This search covers 11 crystals of three elements. The target maximum zone-centre phonon frequency without LO shift is 316 cm⁻¹, with a tolerance of 10 cm⁻¹. One candidate at a time is calculated with PBE+D3(BJ), using the unnamed code. The following table lists the volume per atom of the candidates. Each value is taken from earlier calculations.

```json
[
  {"candidate": "Ga2SeS (P-3m1)", "volume per atom (Å³)": 23.0},
  {"candidate": "Ti2CS2 (I4/mmm)", "volume per atom (Å³)": 16.6},
  {"candidate": "ZrHfF8 (P2)", "volume per atom (Å³)": 12.6},
  {"candidate": "Cd2AsCl (R3m)", "volume per atom (Å³)": 29.2},
  {"candidate": "Bi3Te2O (P-3m1)", "volume per atom (Å³)": 27.7},
  {"candidate": "Al3Ga5Se8 (P3m1)", "volume per atom (Å³)": 24.5},
  {"candidate": "YGaN2 (P-4m2)", "volume per atom (Å³)": 14.6},
  {"candidate": "Ga3InS4 (P3m1)", "volume per atom (Å³)": 22.7},
  {"candidate": "Zn2BrCl3 (P3m1)", "volume per atom (Å³)": 22.3},
  {"candidate": "TiNbS4 (P-6m2)", "volume per atom (Å³)": 18.5},
  {"candidate": "CuSnO2 (P4/nmm)", "volume per atom (Å³)": 14.4}
]
```

Among crystals of three elements, a larger volume per atom mostly goes with a lower maximum zone-centre phonon frequency without LO shift. Earlier results show this. We use it to choose the next candidate.

1. We start with YGaN2. The calculation gives 599 cm⁻¹.
2. The value lies above the target. So the next candidate should have a larger volume per atom. We take Al3Ga5Se8, whose volume per atom is 24.5 Å³. The result is 413 cm⁻¹.
3. Since the result is too high, the next candidate has a larger volume per atom. It is Bi3Te2O, whose volume per atom is 27.7 Å³. The calculation gives 284 cm⁻¹.

The search ends here without a match. The results so far, together with the rule that guided the search, place the wanted volume per atom between 24.5 Å³ and 27.7 Å³. None of the untried candidates has a volume per atom in that range. The closest result was that of Bi3Te2O, at 284 cm⁻¹.